Adjusting the biaxial strain in the (0001) plane to obtain a given minimum direct gap in Ti4NiPt3Ge4 (R3m)

The aim here is to find the biaxial strain in the (0001) plane that gives Ti4NiPt3Ge4 (R3m) a minimum direct gap of 1.104 eV within 0.008 eV. All calculations were done with mBJ in VASP 6.6.1. I took the geometries from a prior relaxation with r2SCAN. Only -1.5, 0, +1.5 and +3 % can be used as settings.

The first run, at 0 %, gives 1.246 eV. Because the result is too high and a single point gives no direction, the next run was at +3 %. It yields 1.106 eV. With 1.106 eV at +3 %, the target is met after two runs.